To establish the biaxial strain in the (10-10) plane that gives ScRu2 (P6_3/mmc) a volume per atom of 16.41 Å³, within 0.02 Å³, a series of PET-OMat-S calculations is run in UPET 0.3.1. Calculations are available only at 0, +0.75, +1.5 and +2.25 %.

At +1.5 %, the starting point, the calculation gives 16.60 Å³. Stretching a crystal usually gives it more volume, as is known. As the value so far is too high, the search continues with 0 %, which produces 16.40 Å³. The value is thus close enough to the target of 16.41 Å³, and the search concludes. By interpolation between the runs, the exact target of 16.41 Å³ would correspond to about +0.075 %.